# Matching a target ionisation energy within a set of films that contain germanium

9 films that contain germanium are candidates. Goal: ionisation energy 7.1 eV within 0.1 eV. The ionisation energy of each is computed in turn with HSE06 in VASP. Before these calculations, all structures had been relaxed with PBE. For each candidate, the band gap is already available from earlier calculations. Values are listed below.

| candidate | crystal structure | film | band gap (eV) |
|---|---|---|---|
| Ge2Sb2Te5(010) | Cm | 6.1 Å | 1.0 |
| SiGe(100) | Pnma | 9.8 Å, H-capped | 1.4 |
| Ge5Te4S(010) | Cm | 8.3 Å | 1.3 |
| Ge2SnTe3(010) | Cm | 4.3 Å | 1.1 |
| SiGeN2O(010) | Cm | 4.5 Å | 1.9 |
| GeSnO4(010) | Cmmm | 6.6 Å | 2.7 |
| Ge3N4(0001) | P6_3/m | 7.8 Å | 1.8 |
| Ge3TeSeS(010) | Cm | 4.0 Å | 1.6 |
| Ge2SnTe2Se(11-20) | P3m1 | 4.2 Å | 1.3 |

Among films that contain germanium, a larger band gap mostly goes with a higher ionisation energy, according to earlier results. The search uses this.

The first candidate is Ge2SnTe2Se(11-20), with an ionisation energy of 5.1 eV. The value is too low. SiGeN2O(010), with a larger band gap of 1.9 eV, comes next and gives 7.1 eV. This crystal satisfies the search for 7.1 eV. Total: two runs.